This entry searches 12 films with (100) faces for an ionisation energy of 6.087 eV within 0.100 eV, calculating one candidate at a time by PBEsol in VASP. For each candidate, the table gives its mean nearest-neighbour distance from earlier calculations.

| candidate | crystal structure | film | mean nearest-neighbour distance (Å) |
|---|---|---|---|
| LiCuO2(100) | C2/m | 5.0 Å | 1.893 |
| Ga5As3P2(100) | Imm2 | 5.9 Å | 2.376 |
| GeO2(100) | rutile | 4.4 Å | 1.822 |
| ZnCd2SeS2(100) | I-4m2 | 4.1 Å | 2.373 |
| GaAlP2(100) | Pmn2_1 | 5.8 Å | 2.328 |
| In5P3N2(100) | Imm2 | 7.8 Å | 2.275 |
| PbSnS2(100) | C2/m | 8.2 Å | 2.646 |
| AlGa2In2As5(100) | Imm2 | 8.2 Å | 2.484 |
| GaAlSb2(100) | P-4m2 | 10.9 Å | 2.647 |
| Li2CN2(100) | I4/mmm | 7.3 Å | 1.540 |
| Ga2O3(100) | C2/m | 17.9 Å | 1.867 |
| Al2Ga2InAs5(100) | I-4m2 | 4.1 Å | 2.423 |

The choice is guided by a trend seen earlier for films with (100) faces. Where the mean nearest-neighbour distance is larger, the ionisation energy is mostly lower. A first calculation, for In5P3N2(100), gives an ionisation energy of 5.244 eV. Since the result lies below the target, I choose a candidate with a smaller mean nearest-neighbour distance. It is LiCuO2(100) (1.893 Å), and the result is 6.126 eV. This is the crystal I was looking for.